To locate the biaxial strain in the (0001) plane that brings the density of Si4SnC5 (R3m) to 4.25 g/cm³ (tolerance 0.01 g/cm³), we carried out a series of GFN1-xTB calculations with tblite. Calculations are available only at the following settings: -1.5, 0, +1.5 and +3 %.

The first run, at 0 %, gives 4.15 g/cm³.

It is known that stretching a crystal usually lowers its density. As the value so far was too low, the search moved to -1.5 %, where the result was 4.25 g/cm³. The result is within the tolerance, so no further runs were required.